Among 12 crystals of space group P-4m2, the aim is to find one with a minimum direct gap of 2.534 eV, within 0.300 eV, by calculating the minimum direct gap with GLLB-SC in GPAW for one candidate after another. Prior to the calculations, PBEsol was used to relax the crystal structures. Already known for each candidate is the mean atomic mass, given in the following table.

```
candidate   mean atomic mass (u)
Al3GaSb4                    79.7
Si7Ge8Sn                    56.0
GaInP2                      61.6
Zr3HfO8                     48.3
ZnPbS2                      84.2
ZnCd2HgTe4                 125.1
Zr2SiGeO8                   34.3
MgCdTe2                     98.0
CaZnO2                      34.4
TaAlO4                      45.3
HfTi3O8                     37.5
ZrHf3O8                     62.9
```

For crystals of space group P-4m2, earlier results indicate that the minimum direct gap is mostly smaller where the mean atomic mass is higher. The search uses this as a guide.

To begin with, Zr3HfO8 is calculated and yields 7.313 eV.

Too high a result calls for a higher mean atomic mass, and MgCdTe2, with 98.0 u, gives 2.700 eV.

Since this is within the tolerance of the target value, this crystal is the one that was looked for, found after two runs.